We searched for the pressure that brought the mean nearest-neighbour distance of SnS (rock salt) to 2.8506 Å, within 0.0030 Å, using PBEsol calculations in SIESTA 5.4.2. Calculations were possible only at 0, 1.5, 3 and 4.5 GPa, so the search was restricted to these settings.

The search began with a run at 0 GPa and a result of 2.8918 Å.

So far the value had been too high. It is established that pressure usually brings the atoms closer together, so 3 GPa was chosen for the next run, and it gave 2.8491 Å.

This was close enough to the target, and we stopped the search at that point.

Interpolating between the runs, exactly 2.8506 Å would have been reached at about 2.89 GPa.